### Search over pressure for a target volume per atom in Sc2ZrPbO6 (R32)

At what pressure does the volume per atom of Sc2ZrPbO6 (R32) come to 12.06 Å³, within 0.06 Å³? To answer this, we carried out PBEsol calculations with VASP. The setting can take only the values 0, 4, 8, 12 and 16 GPa, and no other values were available for the calculations.

At 0 GPa, the first calculation yields 12.67 Å³. At this point the value is too high. It is known that pressure lowers the volume per atom. Following this, we chose 8 GPa, which gives 12.03 Å³. With this, the target of 12.06 Å³ is met within the tolerance, and the search is finished after two runs. If one interpolates between the runs, 12.06 Å³ is reached exactly at roughly 7.62 GPa.